At which pressure does the lattice parameter c of In2SeS (P6_3mc) reach 16.011 Å, within 0.030 Å? I answer this with PBE+D3(BJ) calculations in GPAW. You can choose among 0, 1, 2 and 4 GPa, since these are the settings at which runs can be done.

Starting at 0 GPa, I obtain 16.424 Å. With the value too high, I look at what we know: pressure usually shortens the lattice parameters. This points me to 2 GPa, and that run gives 15.994 Å. The result lies within the tolerance, so I am done after two runs. By interpolation between runs, the setting for exactly 16.011 Å is about 1.92 GPa.